# Selection from crystals that contain gallium by bulk modulus

Calculations with PBEsol+D3(BJ) in GPAW are performed on one candidate at a time to find which of 12 crystals that contain gallium has a bulk modulus of 170.2 GPa, within 6.0 GPa.

For each candidate, the volume per atom obtained in earlier calculations is given in the table below.

| candidate | structure | volume per atom (Å³) |
|---|---|---|
| GaInSe2 | P4/mmm | 21.547 |
| GaAs | wurtzite | 22.368 |
| Li2Ga2TeSe3 | C2 | 23.637 |
| GaInTe2 | P4/mmm | 25.711 |
| GaN | zinc blende | 11.680 |
| GaBi | zinc blende | 30.524 |
| GaIn3N4 | P-43m | 14.206 |
| GaInN2 | P-4m2 | 13.313 |
| GaSb | zinc blende | 27.599 |
| GaBP2 | R3m | 15.551 |
| GaAl3N4 | P-43m | 10.699 |
| GaBP2 | P3m1 | 15.479 |

Among crystals that contain gallium, a larger volume per atom has been found in earlier results to go mostly with a lower bulk modulus, and the selection was guided accordingly. The first candidate is GaSb, for which a bulk modulus of 57.7 GPa is obtained. To raise the result, a crystal with a smaller volume per atom is selected: GaBP2 (P3m1) (15.479 Å³). Its calculation yields 116.0 GPa. This result is too low, so a crystal with a smaller volume per atom is taken next: GaAl3N4, with a volume per atom of 10.699 Å³. It gives 208.2 GPa. The last two results, joined by a straight line, indicate a volume per atom of approximately 12.669 Å³. The candidate closest to this, GaInN2 (13.313 Å³), gives 171.8 GPa. This crystal is therefore the one that was sought, and the search was concluded after four runs.